For Si3N4 (Fd-3m), we look for the share of Si replaced by Ge at which the volume per atom comes to 8.4 Å³ within 0.1 Å³. All runs use PBE and are done in Quantum ESPRESSO. Runs can be done at 0, 33.3, 50, 83.3 and 100 %, but not at any setting in between or beyond.

The search begins at 100 %, with a result of 10.3 Å³.

The value from the first run, taken at one end of the settings, is too high. Settings on one side are all that is left to try. Next comes 83.3 %, giving 9.9 Å³.

From a straight line through the two latest results, the target should be reached at about 21 %. Running at 33.3 %, the nearest option, gives 9.0 Å³.

The last step went the right way but not far enough, so the next run is at 0 %, further on. It gives 8.4 Å³.

This run at 0 %, with 8.4 Å³, is close enough to 8.4 Å³, and the search ends here after four runs.

Here is the full list of runs, kept in the order in which we made them.

| share replaced (%) | volume per atom (Å³) |
|---|---|
| 100 | 10.3 |
| 83.3 | 9.9 |
| 33.3 | 9.0 |
| 0 | 8.4 |